# Which strain along [010] under uniaxial stress gives Si3Ge2 (C2/m) the band gap we want?

Calculations with HSE06@PBE, run in GPAW 26.7.0, are used here to find the strain along [010] under uniaxial stress that brings the band gap of Si3Ge2 (C2/m) to 0.813 eV within 0.020 eV. The structures themselves come from an earlier relaxation with PBE. Here the choice is restricted: a run can be set up at -3, -2, -1 and 0 %, but nowhere else.

Starting at 0 %, the calculation gives 1.048 eV.

With the first run at a limit of the range and its value too high, the remaining candidates all lie on one side. Trying -1 % next gives 0.953 eV.

The direction was right but the distance was not, so -2 % comes next, with a result of 0.808 eV.

That is within the tolerance, so the search ends after three runs.

Strictly, interpolation between the runs suggests 0.813 eV is hit at about -1.97 %.